Among 16 crystals that contain selenium, we look for one whose maximum zone-centre phonon frequency without LO shift comes to 460.86 cm⁻¹ within 5.00 cm⁻¹, calculating the maximum zone-centre phonon frequency without LO shift with Stillinger-Weber in LAMMPS 22 Jul 2025 for one candidate after another. The table below gives the mean nearest-neighbour distance of every candidate, taken from earlier calculations.

```
candidate,mean nearest-neighbour distance (Å)
Cd2SeS (P6_3mc),2.550
Zn3Se2S (I-4m2),2.410
Zn4Te2SeS (P3m1),2.475
Zn4CdSe4S (R3m),2.442
Cd8TeSe3S4 (P3m1),2.566
Hg3SeS2 (I-4m2),2.556
Hg5TeSe3S (Imm2),2.626
Hg4TeSe2S (P-42m),2.606
Zn2CdSe2S (Cm),2.429
Hg5Se2S3 (Cm),2.555
Hg2TeSe (P-4m2),2.686
Zn4HgSeS4 (R3m),2.375
Cd6TeSe3S2 (P3m1),2.589
Zn7Se5S2 (R3m),2.409
ZnHg3SeS3 (Pm),2.461
Zn3Cd3Se2S4 (P3m1),2.431
```

Earlier results for crystals that contain selenium show that those with a larger mean nearest-neighbour distance mostly have a lower maximum zone-centre phonon frequency without LO shift. This guides the choice among the candidates.

We begin with ZnHg3SeS3, for which the calculation gives 414.24 cm⁻¹. The value is below the target, and the next candidate is therefore Zn3Se2S, whose mean nearest-neighbour distance of 2.410 Å is smaller. Its result is 436.52 cm⁻¹. Being too low, this points towards a smaller mean nearest-neighbour distance. The candidate Zn4HgSeS4, with a mean nearest-neighbour distance of 2.375 Å, gives 458.45 cm⁻¹. This is the crystal that was sought, and the search ends here.